Which of 11 crystals of space group P4/mmm that contain silver has a Debye temperature of 411 K, within 10 K? The Debye temperature is calculated with PET-OMAD-S in UPET 0.3.1, one candidate at a time. The search is guided by the mean atomic mass, which is known for all candidates:

<table>
<tr><th>candidate</th><th>mean atomic mass (u)</th></tr>
<tr><td>Cs2YAgI6</td><td>122.4</td></tr>
<tr><td>TiAl2Ag</td><td>52.4</td></tr>
<tr><td>MgSc2AlAg4</td><td>71.6</td></tr>
<tr><td>CsAg4Se3</td><td>100.2</td></tr>
<tr><td>SrAgO2</td><td>56.9</td></tr>
<tr><td>AgAu</td><td>152.4</td></tr>
<tr><td>CdCu2Ag</td><td>86.8</td></tr>
<tr><td>Ta2Al5Ag</td><td>75.6</td></tr>
<tr><td>Zr4AgAu</td><td>111.6</td></tr>
<tr><td>AgIr3</td><td>171.1</td></tr>
<tr><td>Ti2CuAg</td><td>66.8</td></tr>
</table>

For crystals of space group P4/mmm that contain silver, earlier results suggest that a higher mean atomic mass usually comes with a lower Debye temperature, so the choice follows that trend.

1. For CsAg4Se3, chosen first, the result is 139 K.
2. The result is below the target. The next candidate should have a lower mean atomic mass, and TiAl2Ag (mean atomic mass 52.4 u) gives 407 K.

This crystal is the one sought, and the search ends.